Selecting from films with (111) faces that contain germanium by their work functions

Calculations with PBEsol, carried out in VASP 6.6.1 for one candidate after another, are used to find which of 9 films with (111) faces that contain germanium has a work function of 4.69 eV within 0.04 eV.

The table that follows lists the mean nearest-neighbour distance of each candidate, taken from earlier calculations.

```
candidate	crystal structure	film	mean nearest-neighbour distance (Å)
Ni3Ge(111)	Cu3Au type	6.1 Å	2.460
Cd3Ge2(111)	–	13 Å, Ge at the surface	2.977
IrRu2Ge3(111)	–	14 Å, Ir at the surface	2.479
AgRu2Ge3(111)	–	14 Å, Ag at the surface	2.437
Mg4Ge3Sn2(111)	–	11 Å, Sn at the surface	2.787
Ru2SiGe3(111)	–	14 Å, Si at the surface	2.486
GaNi6Ge(111)	–	8 Å, Ge at the surface	2.464
RuGe2(111)	–	14 Å, Ge at the surface	2.489
La2MnGa3Ge3(111)	–	10 Å, Ge at the surface	2.668
```

In the search that follows, one guide is the trend seen earlier for films with (111) faces that contain germanium: where the mean nearest-neighbour distance is larger, the work function is mostly smaller.

1. The search starts with GaNi6Ge(111). Its work function is 4.87 eV.
2. Above the target as it is, this result calls for a crystal with a larger mean nearest-neighbour distance. The choice falls on RuGe2(111), with 2.489 Å, which gives 4.68 eV.

Here the target of 4.69 eV is met, and the crystal in question has been found after two runs.